In this section, the biaxial strain in the (0001) plane was sought at which the mean nearest-neighbour distance of Cd2TeSe (P3m1) reached 2.687 Å to within 0.002 Å. The runs were made with bond-order in LAMMPS. No settings other than -1.5, 0, +1.5 and +3 % could be used for the runs.

The first run, at 0 %, gave 2.663 Å. Because stretching a crystal usually moves its atoms apart, and the value up to this point was too low, +3 % was taken as the next setting. It yielded 2.688 Å. This result met the target of 2.687 Å within the tolerance, which ended the search after two runs. An interpolation between the runs placed a value of exactly 2.687 Å at about +2.88 %.